## Looking through crystals that contain indium for a given formation energy

Among 11 crystals that contain indium, we want the one that reaches a formation energy of −2.11 eV/atom, within 0.08 eV/atom. We compute the formation energy with PBEsol in VASP, one crystal after another. Here is the mean nearest-neighbour distance for each candidate, taken from earlier calculations.

| candidate | structure | mean nearest-neighbour distance (Å) |
|---|---|---|
| ScIn3O6 | R3 | 2.104 |
| Na2InH4O4F | P4/nmm | 1.366 |
| InAu2 | I4/mcm | 2.780 |
| InCuAu2 | P4/mmm | 2.835 |
| Ga3In2N5 | R-3m | 2.184 |
| In2AsP | Pm | 2.574 |
| Ti3InO6 | R3 | 2.002 |
| In2B3N5 | C2 | 1.614 |
| AlGa4InN6 | P3 | 1.937 |
| AlIn3As2N2 | Pm | 2.186 |
| InAu2PdSn4 | P2/m | 2.737 |

For crystals that contain indium, earlier results tell us something useful: when the mean nearest-neighbour distance is larger, the formation energy is mostly higher too. So we let the mean nearest-neighbour distance steer the search.

The first candidate is Ti3InO6, which gives −2.59 eV/atom. Since we're below the target, we try AlIn3As2N2, with its larger mean nearest-neighbour distance of 2.186 Å. It gives −0.18 eV/atom. A straight line through the last two results puts the target at a mean nearest-neighbour distance of about 2.039 Å. Of the crystals left, ScIn3O6 comes nearest, at 2.104 Å, and gives −2.14 eV/atom. So this is the crystal we are looking for, and we stop after three runs.